This entry determines the biaxial strain in the (001) plane at which the minimum optical phonon frequency of RuAs2 (Pnnm) reaches 132.16 cm⁻¹, within 0.40 cm⁻¹, using r2SCAN calculations in the unnamed code. Of all possible settings, only 0, +1, +2 and +3 % are covered by calculations.

At 0 %, the starting point, the result is 134.42 cm⁻¹.
Too high a value at the very first setting, which lies at one end of the range, leaves settings on one side only. Of these, +1 % is tried next and gives 132.01 cm⁻¹.
With that, the result lies within the tolerance, and the search stops after two runs.